Identifying a crystal with a target effective hole mass among crystals of space group P2/m

The task was to identify which of 14 crystals of space group P2/m has an effective hole mass of 1.146 mₑ within 0.070 mₑ. The effective hole mass was computed successively for individual candidates with PBEsol in GPAW.

For each candidate, the band gap is already available from earlier calculations and is given in the table below.

| candidate | band gap (eV) |
|---|---|
| NaLaMg4Bi4 | 0.481 |
| NaMgHBr2 | 3.507 |
| ZrHf3O8 | 3.765 |
| BaSrAs4O12 | 3.364 |
| LuScIn2N4 | 1.684 |
| K8SnPbI12 | 2.534 |
| NaMgHI2 | 2.284 |
| NaLaCd4P4 | 0.828 |
| YScAlInN4 | 1.427 |
| Ti3GeO8 | 1.588 |
| NaMgHCl2 | 4.051 |
| Mg4ZnCdO6 | 2.424 |
| GeSn3O8 | 0.958 |
| NaLaMg4P4 | 0.916 |

Earlier results for crystals of space group P2/m show that those with a larger band gap mostly have a larger effective hole mass. This trend was used to guide the choice among the candidates.

The search started with NaLaCd4P4, whose effective hole mass comes out as 0.214 mₑ. To raise the result, we selected a crystal with a larger band gap: Mg4ZnCdO6, at 2.424 eV. Its calculation yields 1.079 mₑ. This crystal thus satisfies the target of 1.146 mₑ within the tolerance and is the one sought.